The band gap of 14 crystals that contain indium is calculated one by one with BLYP (SIESTA) until one reaches 1.319 eV within 0.080 eV. Input structures: relaxed with PBE. Table of candidates with mean atomic mass, known in advance:

| candidate | mean atomic mass (u) |
|---|---|
| AlGaIn2O6 (R3) | 42.2 |
| ScAlIn2O6 (R3) | 39.8 |
| Ga2InAsP2 (Imm2) | 65.2 |
| InNi4Ge (P-6m2) | 70.4 |
| Ga2InSb2As (P3m1) | 95.5 |
| Al2GaInN4 (P1) | 36.8 |
| InAlN2 (Cm) | 42.5 |
| In2O3 (Pbcn) | 55.5 |
| Y3GaIn2N6 (P4mm) | 54.2 |
| In4P3N (R3m) | 70.8 |
| ScInN2 (P3m1) | 46.9 |
| InCo4Ge (P-6m2) | 70.5 |
| InNi2 (P6_3/mmc) | 77.4 |
| ScGaIn3N5 (R3m) | 52.9 |

Guide for the search: in earlier results for crystals that contain indium, band gap mostly falls as mean atomic mass rises, a higher mean atomic mass going with a smaller band gap.

1. InCo4Ge first. Result 0.000 eV.
2. This is too low, so the next candidate has a lower mean atomic mass: InAlN2, with 42.5 u. It gives 1.341 eV.

That meets the target of 1.319 eV, so this crystal is the one looked for. Stopped after two runs.